My aim was to find the share of Al replaced by In for which the volume per atom of AlN (wurtzite) comes to 10.121 Å³ with an accuracy of 0.300 Å³. I did this with r2SCAN+D4 in the unnamed plane-wave code. Runs were possible only at 0, 25, 50, 75 and 100 %, so I had to choose from these values.

At 25 %, where I began, the value came out as 11.525 Å³. The first result was too high. To see which direction would bring it down, I also calculated at 50 % and got 12.715 Å³. The last step went the wrong way, so I went to 0 % on the other side. This gave 10.320 Å³. The result is within the tolerance, which ended the search after three runs.

I have collected every run in the following table, keeping the order in which they were done.

\begin{tabular}{lr}
\hline
share replaced (\%) & volume per atom (Å³) \\
\hline
25 & 11.525 \\
50 & 12.715 \\
0 & 10.320 \\
\hline
\end{tabular}